A search among sheets that contain phosphorus for a crystal with a given ionisation energy

The ionisation energy of 11 sheets that contain phosphorus is to be calculated with rev-vdW-DF2 in Quantum ESPRESSO, one candidate at a time, until one meets 4.9 eV within 0.1 eV. The band gap of each candidate is known from earlier calculations and is listed in the following table.

```
candidate                          form  band gap (eV)
GePbPBr                        2 layers            0.6
GeP                            2 layers            0.8
PtSnP2Se6                  single layer            1.0
CdSnP2S6                       2 layers            1.6
AgBiP2Se6                      2 layers            1.3
CdPTe3                     single layer            0.7
MgSnP2S6                       2 layers            1.7
PbPTe3                     single layer            1.0
BP         turned 180°, B over a hollow            0.5
GeSnPI                     single layer            1.1
SnPHO3                     single layer            4.1
```

Among sheets that contain phosphorus, a larger band gap has mostly gone with a higher ionisation energy in earlier results, which helped direct the search.

For the first candidate, MgSnP2S6, the calculation gives 5.8 eV.

The value exceeds the target, so the next candidate has a smaller band gap. This is BP, with 0.5 eV, and it gives 4.9 eV.

Its value matches the target of 4.9 eV within the tolerance, so this crystal is the one the search was looking for.